## A search over the pressure for a target density of LiAl (Fd-3m)

The question is this. At which pressure does the density of LiAl (Fd-3m) reach 1.97 g/cm³, within 0.01 g/cm³? Calculations with rSCAN in GPAW will answer it. Calculations are available only at the following settings: 0, 2.5, 5 and 7.5 GPa.

The search starts at 0 GPa, which gives 1.76 g/cm³.
So far the result is too low. It is known that pressure raises the density. The search therefore moves to 5 GPa. The value there is 1.92 g/cm³.
The last two runs define a straight line. It meets the target at roughly 6.6 GPa. The closest setting available is 7.5 GPa, with a result of 1.99 g/cm³.
The target of 1.97 g/cm³ falls between the results of 5 GPa and 7.5 GPa, which are adjacent settings. Both miss the tolerance. We therefore report 7.5 GPa as the closest, with 1.99 g/cm³. A linear estimate gives about 6.8 GPa for the target.